The question is which of 15 crystals of space group F-43m reaches a volume per atom of 22.76 Å³ within 0.70 Å³. Each candidate gets its own PBE calculation in the unnamed plane-wave code. For each candidate the table gives the known mean atomic mass.

| candidate | mean atomic mass (u) |
|---|---|
| Ca2Cu5 | 56.8 |
| B2Bi3 | 129.7 |
| SnH5 | 20.6 |
| InO2 | 48.9 |
| Mo2H5 | 28.1 |
| Na2HgH4 | 35.8 |
| Si2C | 22.7 |
| BaSrInSbO6 | 55.8 |
| Zr2Si | 70.2 |
| C5N | 12.3 |
| Al4Cd | 44.1 |
| MgO5 | 17.4 |
| SrAl4Bi | 67.4 |
| Ca4AlO | 33.9 |
| TaSiH4 | 35.5 |

Earlier results for crystals of space group F-43m show that those with a higher mean atomic mass mostly have a larger volume per atom. I use this to guide the choice.

The first candidate is C5N, and its volume per atom comes out as 8.22 Å³.

The value falls short, so the next candidate is Zr2Si, with the higher mean atomic mass of 70.2 u. I get 24.22 Å³.

Drawing a straight line through the two most recent results, the target corresponds to a mean atomic mass of roughly 64.9 u. Of the candidates left, SrAl4Bi (67.4 u) is nearest, and its result is 23.01 Å³.

I stopped here, since this crystal fits the target of 22.76 Å³.